Finding the share of Al replaced by Ga that gives AlCdBiTe (R3m) a chosen longitudinal speed of sound

This section looks for the share of Al replaced by Ga at which AlCdBiTe (R3m) has a longitudinal speed of sound of 3.372 km/s. A deviation of 0.010 km/s is allowed. The calculations use r2SCAN in the unnamed plane-wave code. The set of possible settings is 0, 33.3, 66.7 and 100 %, and no others can be run.

The first run, at 33.3 %, gives 3.336 km/s.

This is too low. One result is not enough to tell which way to change the setting. I therefore tried 0 %, which gives 3.410 km/s. The settings 0 % and 33.3 % are neighbours. The target of 3.372 km/s lies between their results. Neither result is within the tolerance. The closest one is 33.3 %, with 3.336 km/s. A straight line between the two results reaches the target at about 17 %.